Task: find the biaxial strain in the (11-20) plane at which the volume per atom of Mn3TeO6 (R-3) reaches 11.914 Å³, within 0.010 Å³. Calculations use r2SCAN in VASP. Only -2.25, -1.5, -0.75 and 0 % are available as settings for the runs.

The first run, at 0 %, gives 12.097 Å³. Status: the value is too high. It is known that stretching a crystal usually gives it more volume. Setting -0.75 % lies on the side this indicates, and its result is 12.002 Å³. Fitting a straight line to the last two results puts the target near -1.44 %. A run at -1.5 %, the nearest available setting, yields 11.908 Å³. This is within tolerance of the target, and the search ends.